For 10 films with (001) faces, an ionisation energy of 6.91 eV is sought, within 0.10 eV. One candidate at a time is calculated, using HSE06@PBE in GPAW. A separate method, PBEsol, was used earlier to relax the structures.

Earlier work provides band gap for each candidate, as listed in the following table.

| candidate | crystal structure | film | band gap (eV) |
|---|---|---|---|
| TaAlO4(001) | P2/c | 4.9 Å | 4.6 |
| PbTe(001) | rock salt | 9.7 Å | 1.1 |
| Ba2ZrO4(001) | I4/mmm | 20.2 Å | 4.2 |
| PbI2(001) | rutile | 4.7 Å | 3.3 |
| RuSe2(001) | Pa-3 | 11.9 Å | 1.2 |
| Si(001) | C2/m | 20.4 Å, H-capped | 1.2 |
| CaSe(001) | rock salt | 5.9 Å | 3.6 |
| SrO(001) | rock salt | 15.4 Å | 3.8 |
| TeO2(001) | P4_32_12 | 7.4 Å | 4.5 |
| CaMoO4(001) | – | 8 Å, O at the surface | 5.2 |

Earlier results for films with (001) faces show that those with a larger band gap mostly have a higher ionisation energy. This is used to guide the choice.

First, TaAlO4(001) is calculated. The result is 8.02 eV.

This is too high. So a crystal with a smaller band gap is taken next: PbI2(001), with 3.3 eV. It gives 6.59 eV.

A straight line through the last two results puts the target at a band gap of about 3.6 eV. Of the crystals left, CaSe(001) comes nearest, with 3.6 eV. It gives 5.49 eV.

For CaSe(001), the value moved the wrong way. The band gap is therefore not the only factor. The search goes on. Since the value is below the target, I choose TeO2(001), whose band gap is larger at 4.5 eV. Its result is 6.96 eV.

The target of 6.91 eV is met by this crystal. The search stops here.